This example shows how to search for the biaxial strain in the (001) plane that brings the mean nearest-neighbour distance of InN (rock salt) to 2.3468 Å, within 0.0030 Å. Each run is a PBE calculation in CP2K. You cannot pick any setting you like, though. A run can be carried out at -2.25, -1.5, -0.75 and 0 % only.

Our first calculation is at 0 %. The result is 2.3647 Å. With the value currently too high, we can use the fact that stretching a crystal usually moves its atoms apart. This points us to -1.5 %, which gives 2.3292 Å.

Using a linear estimate based on the last two runs, the target should lie at about -0.76 %. We try -0.75 %, the nearest available setting, which gives 2.3469 Å. That is close enough to the target of 2.3468 Å, and we can stop.